## Crystals of space group Pm: screening by volume per atom

Among 14 crystals of space group Pm, one is sought whose volume per atom equals 29.065 Å³ to within 0.800 Å³. Candidates are calculated in turn with PBE, using VASP 6.6.1.

As a guide, the table below gives the mean atomic mass, which is known for every candidate:

| candidate | mean atomic mass (u) |
|---|---|
| Na2AsH2I | 41.64 |
| Ti2WMoC2N2 | 53.45 |
| Mg3PbTe2Se2 | 86.66 |
| GaIn5SbAs4P | 91.35 |
| Si2GeSn2CN8 | 35.02 |
| CoNi2RuSi4 | 48.72 |
| Co2PdRuGe4 | 76.98 |
| V3Sb3N8 | 45.01 |
| ZrHfSiGeO8 | 41.54 |
| TaCr7Co4As12 | 69.99 |
| Na2SbH2I | 49.44 |
| Cd8Te3Se3S2 | 98.94 |
| Al5GaSb3As2P | 62.56 |
| SrCaHf2O4F4 | 52.06 |

For crystals of space group Pm, previous results indicate that the volume per atom is mostly larger where the mean atomic mass is higher. The choice of the next candidate is based on this trend.

The search begins with Si2GeSn2CN8. Its volume per atom is calculated to be 12.102 Å³. Being too low, this result points to a crystal with a higher mean atomic mass. The choice falls on Co2PdRuGe4 (76.98 u), which yields 14.581 Å³. This is too low, so a crystal with a higher mean atomic mass is taken next: Cd8Te3Se3S2, whose mean atomic mass is 98.94 u. It gives 31.142 Å³. A straight line through the preceding two results points to a mean atomic mass of about 96.19 u. The candidate nearest this value is GaIn5SbAs4P (91.35 u), for which 29.155 Å³ is obtained. This value agrees with the target of 29.065 Å³ within the tolerance, so this crystal is the one sought.